**Mean nearest-neighbour distance of La3Al3N2O6 (Cm) as a function of strain along [001] under uniaxial stress**

For La3Al3N2O6 (Cm), the question is which strain along [001] under uniaxial stress gives a mean nearest-neighbour distance of 1.9116 Å within 0.0005 Å. Each run is a PBEsol calculation in VASP. The entries for this crystal cover -2.4, -1.2, 0, +1.2 and +2.4 % and no other settings.

The first run, at 0 %, gives 1.9140 Å. The last result is too high. As stretching a crystal usually moves its atoms apart, the next candidate is -1.2 %, whose run gives 1.9115 Å. This is within the tolerance of the target, and the search ends after two runs. Interpolating between runs gives about -1.15 % for exactly 1.9116 Å.